The task is to find the biaxial strain in the (001) plane at which In2AsP (Pmm2) has a mean nearest-neighbour distance of 2.627 Å, within 0.001 Å, using GFN1-xTB calculations in tblite. Runs are possible at 0, +1.5, +3 and +4.5 %, and at no other settings.

The first run, at 0 %, gives 2.598 Å. The result so far is too low, and physics points the way: stretching a crystal usually moves its atoms apart. Moving accordingly to +3 % gives 2.616 Å. Drawing a straight line through the last two results points to roughly +4.8 %. The closest setting on offer, +4.5 %, yields 2.626 Å. That meets the target within the tolerance, so no further runs are needed.